**Setting the biaxial strain in the (001) plane to get the target net spin moment per atom for Mn5Pt2Re (P4/mmm)**

My goal was a net spin moment per atom of 0.345 μB for Mn5Pt2Re (P4/mmm), within 0.006 μB, by adjusting the biaxial strain in the (001) plane. I did the calculations in VASP at the PBE level. Runs are possible only at -3, -1.5, 0, +1.5 and +3 %.

I started at 0 % and got 0.392 μB. That is too high, and from one run I couldn't tell which way to go, so I tried -1.5 % next. It gave 0.359 μB. The last step went the right way but not far enough, so I went on to -3 %. It gave 0.344 μB. That falls within the tolerance, so I did not need further runs. It took three runs in all. From an interpolation between the runs, I'd put the point of exactly 0.345 μB at roughly -2.90 %.